## Matching a required density of states near the Fermi level within crystals that contain chlorine

There are 12 crystals that contain chlorine to choose from, and the goal is a density of states near the Fermi level of 0.224 states/eV per atom within 0.030 states/eV per atom. Candidates are calculated in turn with PBE in GPAW 26.7.0. These runs start from structures that had already been relaxed with PBEsol. For each candidate the mean atomic mass is already available, as listed here.

| candidate | mean atomic mass (u) |
|---|---|
| Cs2GaAgCl6 (P4/mmm) | 66 |
| In2PCl (R-3m) | 74 |
| Fe2AsCl (P-6m2) | 56 |
| Ba2CuI2Cl4 (I4/mmm) | 82 |
| K2OsBr2Cl4 (Imm2) | 63 |
| Au5Br2Cl3 (Immm) | 125 |
| Ni2PCl (P3m1) | 46 |
| Bi2SbCl (R-3m) | 144 |
| SnPbPCl (R3m) | 98 |
| Ti2NCl (P-3m1) | 36 |
| Ca2Hf2SnCl5 (Immm) | 73 |
| V2Sb2P3Cl3 (Pmm2) | 54 |

For crystals that contain chlorine, earlier results link a higher mean atomic mass to a lower density of states near the Fermi level in most cases. This is used to pick the next candidate.

First up is Fe2AsCl. Its density of states near the Fermi level comes out at 0.920 states/eV per atom. The result is above the target, so I moved to a crystal with a higher mean atomic mass, namely Au5Br2Cl3 at 125 u. It gives 0.199 states/eV per atom. That matches the target within the tolerance, so the search stops with this crystal.